At which pressure does the density of Si3GeO8 (C2/m) reach 4.870 g/cm³, within 0.005 g/cm³? Calculations with PET-MAD-S 1.6 in UPET 0.3.1 answer the question. Calculations are available only at 0, 2, 4 and 6 GPa.

The calculation at 0 GPa, the first in the series, gives 4.831 g/cm³.

So far the value is too low. It is known that pressure raises the density, and this points to 4 GPa as the next setting. The calculation there gives 4.901 g/cm³.

On a straight line through the last two runs, the target falls at roughly 2.2 GPa. The next run is therefore at 2 GPa, which gives 4.867 g/cm³.

The result is within the tolerance, and with that the search is complete after three runs.